# The pressure at which GaInAsP (Pmm2) attains a given volume per atom

For GaInAsP (Pmm2), the aim is a volume per atom of 23.977 Å³, within 0.030 Å³, by adjusting the pressure. Each run is calculated with HSE06 in VASP. Calculations are available only at 0, 0.5, 1 and 2 GPa.

The search starts at 0 GPa, which gives 24.132 Å³. Since pressure lowers the volume per atom and the present value is too high, 0.5 GPa is the natural next setting. It yields 23.995 Å³. The search thus ends after two runs, the target of 23.977 Å³ being met within the tolerance.